# Search over pressure for a target lattice parameter c of BaTi2PbO6 (P4/mmm)

Target: a lattice parameter c of 7.8280 Å (within 0.0090 Å) for BaTi2PbO6 (P4/mmm). The pressure is varied and each setting is calculated with PBEsol in Quantum ESPRESSO 7.5. The answer is limited to the computed settings, which are 0, 5, 10 and 15 GPa.

Starting at 0 GPa, the run gives 7.8899 Å.

So far the value is too high. It is known that pressure usually shortens the lattice parameters. Accordingly 10 GPa is tried next and yields 7.7643 Å.

The last two results, joined by a straight line, point to about 4.9 GPa. At 5 GPa, the nearest setting, the result is 7.8235 Å.

The result meets the target of 7.8280 Å within the tolerance. The search is complete.

The table below gives every run in the order it was made.

<table>
<tr><th>pressure (GPa)</th><th>c (Å)</th></tr>
<tr><td>0</td><td>7.8899</td></tr>
<tr><td>10</td><td>7.7643</td></tr>
<tr><td>5</td><td>7.8235</td></tr>
</table>